Finding the biaxial strain in the (110) plane at which CaFe2As2 (I4/mmm) reaches a target volume per atom

I search for the biaxial strain in the (110) plane that brings the volume per atom of CaFe2As2 (I4/mmm) to 16.008 Å³ ± 0.030 Å³, calculating with PET-OMat-S in UPET. I can run calculations only at the following settings: -2.4, -1.6, -0.8 and 0 %.

At 0 %, the result is 16.554 Å³. The value so far is too high. Since stretching a crystal usually gives it more volume, I moved to -0.8 %, which gives 16.372 Å³. Fitting a straight line to the last two runs, I expect the target near -2.40 %. The run at -2.4 %, the nearest option, gives 16.012 Å³. That is within the tolerance, so the search ends here.